I looked for an effective electron mass of 0.50 mₑ, within 0.06 mₑ, among 11 crystals of three elements. Each candidate was calculated in turn, using LDA in SIESTA.

These are the band gaps from earlier calculations, one per candidate.

```
candidate          band gap (eV)
Na2LiSb (P6_3mc)             0.9
K2PdC2 (P-3m1)               1.4
LiBiO2 (P-6m2)               1.1
ZnSiN2 (R-3m)                2.5
ScAl3O6 (R3)                 5.1
ScInS3 (P6_3/mmc)            0.8
Ga4As3P (Cm)                 0.8
Al5As3P2 (R3m)               1.3
Sn2OF5 (C2/m)                1.6
Zn3CdO4 (Amm2)               0.5
ScGaN2 (P-4m2)               2.1
```

Earlier results for crystals of three elements show that those with a larger band gap mostly have a larger effective electron mass. I used that to pick the next candidate.

Na2LiSb came first, with a result of 0.10 mₑ.

Too low. Next was Sn2OF5, with a larger band gap of 1.6 eV. The result was 0.49 mₑ.

That matches 0.50 mₑ within the tolerance. This is the one. It took two runs.